# Ni3PdSi4 (Pm): adjusting share of Si replaced by In to obtain a required lattice parameter a

The aim is to find the share of Si replaced by In at which Ni3PdSi4 (Pm) attains a lattice parameter a of 5.31 Å (tolerance 0.02 Å). Calculations with PBEsol in VASP 6.6.1 are used to answer this. Calculations are available only at the following settings: 0, 6.25, 12.5 and 25 %.

Starting at 25 %, the value obtained is 5.56 Å.

An extreme setting was used for the first run, and the resulting value exceeded the target. The remaining settings all lie on one side of it. Of these, 12.5 % came next and gave 5.44 Å.

Moving further in the same direction, the next run is made at 6.25 %, with the result 5.32 Å.

The value is sufficiently close to the target of 5.31 Å, and the search is complete after three runs.

The table below lists all runs described above, in the order in which they were carried out.

| share replaced (%) | a (Å) |
|---|---|
| 25 | 5.56 |
| 12.5 | 5.44 |
| 6.25 | 5.32 |